**Finding the biaxial strain in the (0001) plane that gives KBrO3 (R3m) a chosen volume per atom**

At which biaxial strain in the (0001) plane does the volume per atom of KBrO3 (R3m) reach 18.25 Å³, within 0.03 Å³? We answer this with CHGNet 0.3.0 calculations in the chgnet package. The calculations cover only the settings -3, -2, -1 and 0 %.

The first run, at 0 %, gives 18.58 Å³.

So far the value is too high. Given that stretching a crystal usually gives it more volume, the search turns to −2 %, where the calculation yields 18.24 Å³.

The value falls within the tolerance, which concludes the search.

Interpolation places the setting for exactly 18.25 Å³ at about −1.94 %.